# Locating a crystal with a chosen elastic constant C13 among crystals of space group R3m

Among 15 crystals of space group R3m, we seek one whose elastic constant C13 equals 147.9 GPa within 5.0 GPa. The elastic constant C13 is computed with SevenNet-l3i5 in SevenNet, for a single candidate per run. Previous calculations provide the mean nearest-neighbour distance of all candidates, and we summarise them in the table that follows.

```
candidate    mean nearest-neighbour distance (Å)
Zn3Cd2Se2S3                                 2.44
AlGa6As4P3                                  2.42
Al3In2As3P2                                 2.48
Ti3Co8Mo                                    2.47
ZnCoTeO                                     2.07
In4SbAs2P                                   2.67
MgCd3Se3S                                   2.62
AlBSbAs                                     2.26
Ga3In2N5                                    2.02
HfVSiC                                      2.24
Si11Ge3                                     2.38
ZrVC                                        2.10
Al5AsP4                                     2.39
ZnHgTeSe                                    2.59
HfTi4V2N7                                   2.11
```

Among crystals of space group R3m, a larger mean nearest-neighbour distance mostly goes with a lower elastic constant C13, as earlier results show. We use this to choose which candidate to calculate.

The first calculation, for ZnHgTeSe, gives 25.8 GPa.

That is too low, so a crystal with a smaller mean nearest-neighbour distance is next: HfVSiC, with a mean nearest-neighbour distance of 2.24 Å. It gives 152.5 GPa.

The search is complete: this is the crystal we were after, found after two runs.